**Finding the pressure that gives ScAl2Ga2N5 (R3m) a target density**

Here I determine, with PET-OMAD-S calculations in UPET 0.3.1, the pressure at which ScAl2Ga2N5 (R3m) has a density of 4.518 g/cm³ within 0.010 g/cm³. I can give results for 0, 2.5, 5 and 10 GPa only, since these are the settings at which runs are possible.

At 5 GPa, the first result is 4.549 g/cm³. The last result was too high. Since pressure raises the density, the target lies toward 0 GPa, and that run gave 4.428 g/cm³. The target lies between the results at 0 GPa and 5 GPa, so I try 2.5 GPa, which lies between them. It gives 4.490 g/cm³. The closest result I obtained is 4.490 g/cm³, for 2.5 GPa. It is not within the tolerance of the target. The neighbouring settings 2.5 GPa and 5 GPa bracket 4.518 g/cm³, and a straight line between their results crosses it at about 3.7 GPa.